To find the pressure at which C (diamond) has a Debye temperature of 2268.7 K, within 2.0 K, a series of PBEsol calculations was run in VASP. Runs can be performed at 0, 4, 8 and 12 GPa, and at no settings in between.

At 0 GPa, the first calculation gives a value of 2225.0 K.
The opening run sat at one end of the available settings, and the value it produced was too low. The remaining candidates all lie on one side, so 8 GPa comes next. Its result is 2254.2 K.
According to a straight line through the previous two runs, the target lies at about 12.0 GPa. At 12 GPa, the setting closest to this, the calculation gives 2267.9 K.
The value is close enough to the target, and the search ends after three runs.